This search looks for the biaxial strain in the (001) plane at which the effective hole mass of Si3SnO8 (Cmmm) hits 1.482 mₑ to within 0.006 mₑ, using PBE as implemented in VASP. Runs are possible only at -1, 0, +1 and +2 %.

Starting point: 0 %, which gives 1.409 mₑ.

We are below the target and do not yet know which way to move. So the next run is at +2 %, which gives 1.485 mₑ. This is within the tolerance, and the search is complete after two runs.